**The mean nearest-neighbour distance of TaWN2 (Pmm2) as a function of biaxial strain in the (100) plane**

Using PBE in GPAW, we looked for the biaxial strain in the (100) plane at which the mean nearest-neighbour distance of TaWN2 (Pmm2) comes to 2.2390 Å, allowing a deviation of 0.0020 Å. The available runs are restricted to -3, -1.5, 0, +1.5 and +3 %, and intermediate settings were not computed.

At +1.5 %, the starting point, the result is 2.2262 Å. It is known that stretching a crystal usually moves its atoms apart. As the value so far is too low, the search turned to +3 %, where the result was 2.2379 Å. That is close enough to the target, 2.2390 Å, and the search stops here after two runs.